Task: find the shear strain between [110] and [001] at which the band gap of Si (diamond) reaches 0.55 eV, within 0.02 eV. Calculations with r2SCAN in VASP. Runs are available only at 0, +1.8, +3.6 and +5.4 %.

Initial setting 0 %, result 0.78 eV.

Result of the first run is above the target. That run already sat at the limit of the range, so the search can only move one way. +1.8 % gives 0.68 eV.

A line through the last two results gives about +4.1 %. Nearest setting is +3.6 %, result 0.55 eV.

The result is close enough to 0.55 eV. Search ends.